## Searching among crystals of space group Pm for a chosen mean nearest-neighbour distance

Among 13 crystals of space group Pm, the aim is one with a mean nearest-neighbour distance of 2.6019 Å, give or take 0.0300 Å. The mean nearest-neighbour distance is calculated with PBE in GPAW 26.7.0 for one candidate after another.

The table below lists the mean atomic mass of each candidate, known beforehand.

| candidate | mean atomic mass (u) |
|---|---|
| Si3Ge4C | 48 |
| NiAg2Sn | 98 |
| Be2Ge2AsP3 | 41 |
| Ga4Te2SeS | 81 |
| Mg3In3SiGe | 65 |
| CoPt3Si3Ge | 100 |
| Co2Ni2Si3Ge | 49 |
| Mg6ZnCd3O10 | 35 |
| CoGeSnO4 | 45 |
| Si3GeSnC3 | 39 |
| Li2GaInSe4 | 64 |
| Al3In3Co2Au2 | 94 |
| Pt4SiGe3 | 128 |

Among crystals of space group Pm, a higher mean atomic mass has mostly gone together with a larger mean nearest-neighbour distance in earlier results, and that pattern guides the search. A calculation for Si3Ge4C opens the search and yields 2.2121 Å. Since the value is below the target, Al3In3Co2Au2 follows, its mean atomic mass of 94 u being higher. It returns 2.5640 Å. Below the target, then. Next in line is NiAg2Sn, chosen for its higher mean atomic mass of 98 u, and it gives 2.6679 Å. In the end, no crystal turned up. Between 94 u and 98 u is where the mean atomic mass of the sought crystal ought to fall, according to both the rule behind the search and the values obtained so far, but every candidate not yet tried lies outside that band. The best near miss was Al3In3Co2Au2, at 2.5640 Å.